**Screening crystals of space group P3m1 that contain arsenic by elastic constant C44**

Among 14 crystals of space group P3m1 that contain arsenic, we seek one with an elastic constant C44 of 47.90 GPa within 1.00 GPa. The calculations use PBEsol as implemented in VASP 6.6.1, one candidate at a time. The table gives the mean nearest-neighbour distance of the candidates, taken from earlier calculations.

| candidate | mean nearest-neighbour distance (Å) |
|---|---|
| Ga2BAs3 | 2.26 |
| In4SbAs2P | 2.63 |
| MgCd2AsP | 2.69 |
| In4Sb2AsP | 2.67 |
| Al4Sb2AsP | 2.50 |
| Al2GaSb2As | 2.56 |
| AlInAsP | 2.44 |
| GaAlAs2 | 2.45 |
| AlB3AsP3 | 2.03 |
| AlIn2As3 | 2.54 |
| Ga2BiAs | 2.53 |
| AlGaBAs3 | 2.26 |
| Al3Ga3Sb5As | 2.60 |
| Ga4Sb2AsP | 2.49 |

Among crystals of space group P3m1 that contain arsenic, those with a larger mean nearest-neighbour distance mostly have a lower elastic constant C44, according to earlier results. The search uses this trend. We start with GaAlAs2, which gives 32.31 GPa. The result undershoots. A smaller mean nearest-neighbour distance should help, so we take Ga2BAs3 (2.26 Å). It returns 47.76 GPa. This lies within the tolerance, so this crystal is the one looked for.